The task is to pick, from 10 crystals of four elements, a crystal whose minimum direct gap is 0.55 eV, within 0.10 eV. The minimum direct gap is computed with r2SCAN in the unnamed code, one candidate after another. The table below lists the mean atomic mass of each candidate, which is known in advance.

```
candidate   structure  mean atomic mass (u)
Al2GaSb2As       P3m1                 73.69
ZnAu2SiSe4        I-4                100.41
Al2GaInN4       P-4m2                 36.82
LuYSi2O7           C2                 39.28
ZrSiN2O            Cc                 32.66
Ca2CdHgS4        P3m1                 65.17
LiIn2CuS4         I-4                 53.55
ZrSnPb2O6        Pmm2                 72.03
YSc2Ga2N5         R3m                 38.83
BaSn2PbO6      P4/mmm                 67.79
```

Among crystals of four elements, the earlier results show a trend: a higher mean atomic mass mostly comes with a smaller minimum direct gap. This tells us where to look.

First up is LuYSi2O7, and its minimum direct gap is 5.38 eV. This is too high. Going to a higher mean atomic mass leads to ZnAu2SiSe4, at 100.41 u, which gives 0.27 eV. This is too low. Going to a lower mean atomic mass leads to Al2GaSb2As, at 73.69 u, which gives 0.62 eV. This crystal matches the target within tolerance, which ends the search.